Selecting a crystal from crystals of four elements by its maximum zone-centre phonon frequency without LO shift

Which of 9 crystals of four elements has a maximum zone-centre phonon frequency without LO shift of 348 cm⁻¹, within 30 cm⁻¹? I calculate the maximum zone-centre phonon frequency without LO shift with PBE+D4 in CP2K, one candidate at a time. Earlier calculations provide the volume per atom for all candidates, as follows.

\begin{tabular}{lrr}
\hline
candidate & structure & volume per atom (Å³) \\
\hline
CaAg2H2Cl2 & P4/mmm & 20.7 \\
In4TeSe2S & P3m1 & 30.2 \\
GaBPN & P3m1 & 11.8 \\
AlGa2SbAs2 & I-4m2 & 24.8 \\
CaCuTeO & Pmmm & 22.5 \\
ZnCdSeS & P3m1 & 24.2 \\
Bi4Te2Se3S & C2/m & 29.9 \\
CdHgTeS & Pmm2 & 30.3 \\
AlBAsN & P-6m2 & 14.9 \\
\hline
\end{tabular}

Earlier results for crystals of four elements show that those with a larger volume per atom mostly have a smaller value of maximum zone-centre phonon frequency without LO shift. I use this to choose the next candidate. The search begins with In4TeSe2S. Its maximum zone-centre phonon frequency without LO shift is 248 cm⁻¹. The result is below the target. Next is Bi4Te2Se3S, with a smaller volume per atom of 29.9 Å³, which gives 192 cm⁻¹. The rule of thumb fails for Bi4Te2Se3S: its result is further from the target. So the volume per atom does not settle it, and I keep searching. Since that is too low, AlGa2SbAs2, with a smaller volume per atom of 24.8 Å³, is next. Result: 362 cm⁻¹. This crystal meets the target, and I end the search.